**Pressure as a control on the density of SrGeO3 (R32)**

At which pressure would the density of SrGeO3 (R32) come to 5.52 g/cm³, within 0.04 g/cm³? We answered this with PBE runs in the unnamed code. Runs were possible only at 0, 5, 10, 15 and 20 GPa.

The first run, at 20 GPa, gave 5.95 g/cm³. So far the value had been too high. As pressure raises the density, the search continued at 15 GPa, where the result was 5.80 g/cm³. Following a straight line through the previous two runs to about 5.7 GPa, we ran at the nearest setting, 5 GPa, and obtained 5.45 g/cm³. With the target between the values at 5 GPa and 15 GPa, the next choice was 10 GPa. This gave 5.64 g/cm³. Between the neighbouring settings 5 GPa and 10 GPa the result passed the target of 5.52 g/cm³, but both values were outside the tolerance. We therefore recorded 5 GPa, whose value of 5.45 g/cm³ was closest, and noted that a straight line between the two results reached the target at about 6.8 GPa.